**GaCdCuO3 (P3m1): pressure required for a given volume per atom**

Task: find the pressure at which the volume per atom of GaCdCuO3 (P3m1) reaches 10.641 Å³, within 0.040 Å³. Calculations use r2SCAN in VASP. The available settings are limited to 0, 4, 8 and 12 GPa, and no runs are possible in between.

The first run, at 0 GPa, gives 11.146 Å³. Status: the value is too high. It is known that pressure lowers the volume per atom. Setting 8 GPa lies on the side this indicates, and its result is 10.618 Å³. This is within tolerance of the target, and the search ends.